# Finding the biaxial strain in the (001) plane that gives Al3AsN2 (I-4m2) the strain normal to the plane we want

We run VASP 6.6.1 with TM on Al3AsN2 (I-4m2) and change the biaxial strain in the (001) plane until the strain normal to the plane lands on 1.51 %, within 0.30 %. We can only run calculations at -1.5, -0.75, +0.75 and +1.5 %, so those are the settings we have to work with.

At −1.5 %, our first calculation gives 3.00 %.

Right now we are too high. Here the physics helps: a crystal that is stretched in a plane usually gets thinner across it. That points us to +0.75 %, which gives −1.32 %.

A straight line through our last two results says about −0.72 %. We pick −0.75 %, the setting nearest to it, and get 1.51 %.

That is within the tolerance, so we stop here after three runs.

The table below lists every run from above, in the order we ran them.

```json
[
  {"strain (%)": -1.5, "normal strain (%)": 3.00},
  {"strain (%)": 0.75, "normal strain (%)": -1.32},
  {"strain (%)": -0.75, "normal strain (%)": 1.51}
]
```